Finding the biaxial strain in the (001) plane at which BeO (P4_2/mnm) reaches a target band gap

Which biaxial strain in the (001) plane gives BeO (P4_2/mnm) a band gap of 7.20 eV, to within 0.02 eV? This is determined by calculations with PBE in the unnamed code. The available settings are -2, -1, 0, +1 and +2 %, and runs at any other setting are not possible.

Run 1, at 0 %: 7.08 eV. Since one run cannot show the direction, and the value is below the target, the next run is at +1 %. It yields 6.96 eV.

A straight line through the last two runs reaches the target at about -1.0 %. The nearest available setting is -1 %, which gives 7.20 eV. This matches the target within tolerance. Three runs in total.